At which biaxial strain in the (001) plane does the Fermi velocity of ZnSe (rock salt) reach 4.00 ×10⁵ m/s, within 0.01 ×10⁵ m/s? This is answered with r2SCAN calculations in the unnamed code. The calculations are limited to 0, +1, +2 and +3 %, and no other settings are possible.

At +3 % the result is 3.98 ×10⁵ m/s. First run: extreme setting, value too low. Only the settings on one side remain, so +2 % comes next. Result: 4.03 ×10⁵ m/s. Since +2 % and +3 % are adjacent settings and the target 4.00 ×10⁵ m/s lies between their results, the search cannot go further. Neither result is within the tolerance. The closer is +3 %, giving 3.98 ×10⁵ m/s. A linear estimate between the two places the target at roughly +2.6 %.